For HfTiO4 (Pnc2), the question is which biaxial strain in the (001) plane yields a density of 6.822 g/cm³, within 0.020 g/cm³. The answer is sought through PBE calculations performed with VASP 6.6.1. Only the settings -2.4, -1.2, 0, +1.2 and +2.4 % are accessible to the calculations.

The run at 0 % returns 6.979 g/cm³. At this stage the result is too high. It is known that stretching a crystal usually lowers its density. The search therefore moves to +1.2 %, where the value is 6.899 g/cm³.

On a linear estimate from the last two runs, about +2.4 % is required. The run at +2.4 %, closest to this, gives 6.816 g/cm³. This meets the target within the tolerance. The search concludes after three runs.